**Strain along [110] under uniaxial stress needed for a given density in SrCaRu2O6 (I-42m)**

The density of SrCaRu2O6 (I-42m) is to be brought to 6.220 g/cm³, within 0.007 g/cm³, by varying the strain along [110] under uniaxial stress. Each run is a PBEsol calculation in the unnamed code. Runs are possible only at the following settings: -3, -1.5, 0, +1.5 and +3 %.

The first run, at 0 %, gives 6.121 g/cm³. The result so far is too low. As stretching a crystal usually lowers its density, the search moves to -3 %, which yields 6.218 g/cm³. The result is close enough to 6.220 g/cm³, and the search is complete after two runs.